For BaNi2As2 (I4/mmm), we look for the strain along [001] under uniaxial stress that gives a volume per atom of 20.308 Å³, to within 0.020 Å³. Each run is a MACE-MPA-0 calculation in MACE. We can carry out runs at -1.5, 0, +1.5 and +3 % and at no other settings.

At 0 %, the starting point, the result is 20.201 Å³.

So far the value is too low. Physics gives a clear hint here: stretching a crystal usually gives it more volume. Following that hint, we move to +1.5 % and obtain 20.307 Å³.

We have our answer: +1.5 %, giving 20.307 Å³. It took two runs to get there.